We sought which of 12 crystals of space group R3m that contain bismuth has an elastic constant C33 of 58 GPa, within 3 GPa, calculating the elastic constant C33 one candidate at a time with PET-MAD-S 1.6 in UPET 0.3.1. For each candidate, the table below gives the volume per atom obtained in earlier calculations.

```
candidate,volume per atom (Å³)
NaBiTeSe,30.0
AlInBiP,28.5
SrZrPt2Bi2,26.1
TlBiTeSe,33.0
GaInBiSb,33.7
BaHfBiAs,30.0
ZnSnBi2,34.6
Ge2BiSb3Te8,30.3
BaSrHf2Pt4Bi4,27.0
CuBiTe2,33.1
InBBiAs,24.6
Al8Bi4AsP3,26.3
```

The choice among the candidates is guided by earlier results for crystals of space group R3m that contain bismuth, in which a larger volume per atom mostly came with a lower elastic constant C33.

1. The search starts with TlBiTeSe, which yields an elastic constant C33 of 35 GPa.
2. With the result below the target, we turned to Ge2BiSb3Te8, whose volume per atom of 30.3 Å³ is smaller, and found 58 GPa.

This matches the target of 58 GPa within the tolerance, so this crystal is the one in question.